**Matching a target band gap within crystals that contain oxygen**

We search 14 crystals that contain oxygen for a band gap of 2.231 eV within 0.200 eV, computing one candidate at a time with r2SCAN in the unnamed code.

The following table shows, for each candidate, the formation energy that earlier calculations report.

| candidate | structure | formation energy (eV/atom) |
|---|---|---|
| MgSb2O6 | P4_2/mnm | -1.95 |
| Sc3AlO | Pm-3m | -1.59 |
| AlWO4 | P2_1/c | -2.56 |
| SnSiO4 | C2/m | -2.17 |
| BaSrTiSnO6 | I-4 | -2.94 |
| TeSO6 | R-3 | -0.62 |
| LuNbGe2O8 | I-4m2 | -2.53 |
| LiNbO3 | R3c | -2.80 |
| MgTiO3 | C2/m | -3.18 |
| YNbCd2O6 | Fm-3m | -2.13 |
| BaSrPb2O6 | Cmmm | -1.89 |
| CaCo2O4 | Pnma | -1.92 |
| Zr4HfO10 | I4/m | -3.70 |
| In2O3 | Pbcn | -1.81 |

Past results for crystals that contain oxygen guide the search. In these crystals a higher formation energy mostly means a smaller band gap.

First you compute In2O3 and get 1.581 eV.

Since the value falls short of the target, SnSiO4 comes next, with a lower formation energy of -2.17 eV/atom. It gives 3.373 eV.

From a linear estimate, the target sits at a formation energy of about -1.94 eV/atom. MgSb2O6, with -1.95 eV/atom, is the nearest candidate left and gives 2.115 eV.

That matches the target of 2.231 eV, and the search ends after three runs.